Target: a minimum direct gap of 1.81 eV for CdSe (wurtzite), within 0.04 eV. The thickness of a film with (10-10) faces is varied, and each run is calculated with HSE06@PBE in GPAW. The calculations use structures relaxed with PBEsol. Runs can be made at 3.7, 7.5, 11.2 and 14.9 Å and at no other settings.

The run at 11.2 Å comes first and gives 1.92 eV. This is too high, and one run does not show which way to go. A second run at 7.5 Å gives 2.10 eV. The last step went the wrong way, so 14.9 Å, on the other side, is next. It gives 1.80 eV. This satisfies the target within tolerance, and the search ends.